So, for MnS (R-3m), we're looking for the biaxial strain in the (0001) plane where the effective electron mass comes out at 0.82 mₑ, within 0.01 mₑ. Each run is an LDA calculation in CP2K. Just so it's clear where the structures come from, they had been relaxed with PBEsol beforehand, not with the method used for these values. Before guessing, remember that the setting can only be 0, +1.2, +2.4 and +3.6 %, because those are the runs we are able to do.

At 0 %, the first calculation comes out at 0.74 mₑ.

Because the first run used an extreme setting and undershot, every remaining candidate lies on the same side. Next up is +2.4 %, and it comes out at 0.82 mₑ.

Here the result is inside the tolerance, and the search is done after two runs.